Screening crystals of space group P2/c for a crystal with a given mean nearest-neighbour distance

Target: a mean nearest-neighbour distance of 1.97 Å, with a tolerance of 0.04 Å. Candidates: 14 crystals of space group P2/c. Each is calculated in turn with PBEsol in VASP.

For each candidate, the mean atomic mass is known in advance:

| candidate | mean atomic mass (u) |
|---|---|
| TiSiO4 | 23.32 |
| GdTaO4 | 67.03 |
| ZrHfSi4 | 63.68 |
| LaScAg2O4 | 57.95 |
| ScNbO4 | 33.64 |
| YTaS4 | 66.35 |
| ZnWO4 | 52.20 |
| TaNbAs4 | 95.59 |
| In2AuSb2 | 134.03 |
| Hf2N2O | 80.20 |
| ZrGeO4 | 37.98 |
| ZrTiSi4 | 41.91 |
| AuPdSn8 | 125.31 |
| Ag2Au2Pt | 160.95 |

Earlier results for crystals of space group P2/c point to a trend. A higher mean atomic mass mostly comes with a larger mean nearest-neighbour distance, so we pick candidates accordingly. The first candidate is Hf2N2O, with a mean nearest-neighbour distance of 2.08 Å. That result is too high, so a crystal with a lower mean atomic mass comes next: GdTaO4, whose mean atomic mass is 67.03 u. It gives 1.99 Å. The search is complete: GdTaO4 gives 1.99 Å, found in two runs.